Screening crystals of four elements for a target minimum direct gap

Objective: one of 11 crystals of four elements with a minimum direct gap of 5.55 eV, to within 0.10 eV. Method: PBE in GPAW, one candidate per run.

For each candidate, the mean nearest-neighbour distance is available from earlier calculations and is given in the table below.

```
candidate   structure  mean nearest-neighbour distance (Å)
AlGaBP3          P3m1                               2.1881
Na2SnTeO6         R-3                               2.0283
BaZr2PbO6        Pmm2                               2.1929
MgCdTeS          P3m1                               2.5748
Zn2Cd2SeS3         Pm                               2.4405
LiAgIBr           R3m                               2.8548
RbLiCu2Te2      P-3m1                               2.8450
CaMgC2O6          R-3                               1.4886
KBa2PCl2        P-6m2                               3.2101
LaTaPb2O6        C2/m                               2.1457
SrMgTi2O6        I4mm                               1.9442
```

The selection is guided by earlier results for crystals of four elements: in these, the minimum direct gap mostly falls as the mean nearest-neighbour distance rises.

The search starts with BaZr2PbO6: 3.57 eV.

The result is too low. Next is a crystal with a smaller mean nearest-neighbour distance: CaMgC2O6, with 1.4886 Å. It gives 5.48 eV.

This is the crystal that was sought, and the search ends.